Among 14 crystals of the Cu3Au type, we look for one with an elastic constant C12 of 99 GPa, within 8 GPa, calculating the elastic constant C12 with r2SCAN in VASP for one candidate at a time.

We start from the mean nearest-neighbour distance values of the candidates, which earlier calculations have already provided.

| candidate | mean nearest-neighbour distance (Å) |
|---|---|
| TiNi3 | 2.529 |
| Mg3Sn | 3.144 |
| Ti3Hg | 2.916 |
| VAu3 | 2.894 |
| TiPt3 | 2.774 |
| TaRu3 | 2.742 |
| Ni3Pt | 2.563 |
| Ni3Si | 2.451 |
| Pt3Ru | 2.760 |
| MnCu3 | 2.602 |
| Ni3Ru | 2.517 |
| TiPd3 | 2.755 |
| AlPt3 | 2.751 |
| Mn3Sn | 2.868 |

For crystals of the Cu3Au type, earlier results indicate that the elastic constant C12 is mostly lower where the mean nearest-neighbour distance is larger. We rely on this when choosing candidates.

The search starts with Pt3Ru, which gives 235 GPa. The result exceeds the target, which points to a larger mean nearest-neighbour distance. We therefore take Mg3Sn (3.144 Å) and obtain 27 GPa. To bring the result up, we pick a crystal with a smaller mean nearest-neighbour distance, namely Ti3Hg (2.916 Å), and obtain 97 GPa. This is within the tolerance of the target value, so this crystal is the one we were looking for, found after three runs.